**The pressure required for a given lattice parameter c of CuBiTe2 (R-3m)**

This entry determines the pressure at which CuBiTe2 (R-3m) attains a lattice parameter c of 20.5818 Å, within a tolerance of 0.0200 Å. The calculations use r2SCAN and were run in VASP. Calculations can be performed only at the following settings: 0, 1.5, 3 and 6 GPa.

At 0 GPa, the starting point, the result is 20.6889 Å. The next run uses 1.5 GPa and gives 20.5756 Å. This setting was chosen because the value so far was too high, and pressure usually shortens the lattice parameters. This value lies within the tolerance, so no further runs are needed.